At which pressure does the density of states near the Fermi level of Ti2AlCu (Pmmm) come to 0.87 states/eV per atom, within 0.01 states/eV per atom? Calculations with LDA in SIESTA answer this. These calculations start from structures that had already been relaxed with r2SCAN. At present, the runs are limited to 0, 4, 8, 12 and 16 GPa.

Starting at 0 GPa gives a value of 0.89 states/eV per atom. A first run at the edge of the range gave a value that was too high. Because settings remain on one side only, 8 GPa is tried next. It gives 0.84 states/eV per atom. A straight line through the last two runs reaches the target at about 3.2 GPa. The nearest available setting is 4 GPa, which gives 0.86 states/eV per atom. With the target of 0.87 states/eV per atom met within the tolerance, the search ends.